Calculations with PBE in GPAW were run one candidate at a time to find which of 10 crystals of four elements gives an effective electron mass of 0.42 mₑ within 0.01 mₑ. The minimum direct gap of each candidate was already known from earlier calculations and is listed below.

```json
[
  {"candidate": "Ge2SnTe2S", "structure": "Cm", "minimum direct gap (eV)": 0.599},
  {"candidate": "Y2In3BP6", "structure": "Cm", "minimum direct gap (eV)": 0.313},
  {"candidate": "Cs2SnPbI6", "structure": "P4/m", "minimum direct gap (eV)": 1.015},
  {"candidate": "RbLiCu2Te2", "structure": "P-3m1", "minimum direct gap (eV)": 0.708},
  {"candidate": "RbSnIBr2", "structure": "P4/mmm", "minimum direct gap (eV)": 0.326},
  {"candidate": "Sr2SnPbO6", "structure": "C2/m", "minimum direct gap (eV)": 0.967},
  {"candidate": "Li2CuBr2Cl", "structure": "P3m1", "minimum direct gap (eV)": 1.829},
  {"candidate": "CsRbGa2S4", "structure": "C2", "minimum direct gap (eV)": 2.916},
  {"candidate": "CsLaNF", "structure": "R3m", "minimum direct gap (eV)": 1.526},
  {"candidate": "Mg2Hg3Te4S", "structure": "Cm", "minimum direct gap (eV)": 0.304}
]
```

The candidates were ordered using a trend found in earlier results for crystals of four elements: those with a larger minimum direct gap mostly had a larger effective electron mass.

1. Run one was done for Ge2SnTe2S and gave 0.23 mₑ.
2. The value was below the target. CsLaNF followed, with a larger minimum direct gap of 1.526 eV, and yielded 0.70 mₑ.
3. The last two results, joined by a straight line, indicated a minimum direct gap of roughly 0.974 eV. The next candidate was Sr2SnPbO6 (0.967 eV), giving 0.42 mₑ.

This crystal matched the requirement, and the search ended after three runs.